Using MACE-MPA-0 in MACE, we look for the share of Zr replaced by Hf at which CaZrS3 (Pnma) has a lattice parameter c of 13.974 Å, give or take 0.010 Å. Runs are limited to 0, 25, 50, 75 and 100 %, and no other setting can be chosen.

We start at 100 % and obtain 13.752 Å. With the first result too low and the first setting already at the edge of the range, there is only one direction left to search. Running 50 % next gives 13.834 Å. The result moved toward the target without reaching it, so the next run goes further, to 25 %, and gives 13.911 Å. Fitting a straight line to the last two runs places the target at about 5 %. We take 0 %, the nearest available setting, which yields 13.974 Å. That is close enough to 13.974 Å to fall within the tolerance, and the search stops after four runs.

All runs described so far are summarized below, listed in the order they were performed.

```
share replaced (%)   c (Å)
100                 13.752
50                  13.834
25                  13.911
0                   13.974
```